## BAs (zinc blende): the strain along [001] under uniaxial stress required for a given minimum direct gap

The question was at which strain along [001] under uniaxial stress the minimum direct gap of BAs (zinc blende) reaches 3.95 eV, within 0.01 eV. It was answered by calculations with G0W0@PBE in VASP 6.6.1. The crystal structures had been relaxed with PBEsol before these calculations were made. No runs can be made at settings other than 0, +0.8, +1.6 and +2.4 %.

A first run was made at +0.8 % and gave 4.06 eV. Too high a value was obtained, and one run does not show which way to go. A second run at 0 % gave 4.12 eV.

A linear estimate from the last two runs puts the target at about +2.27 %, so the nearest setting available, +2.4 %, was used next. It gave 3.94 eV. With this result the target of 3.95 eV is reached within the tolerance, and the search was ended after three runs.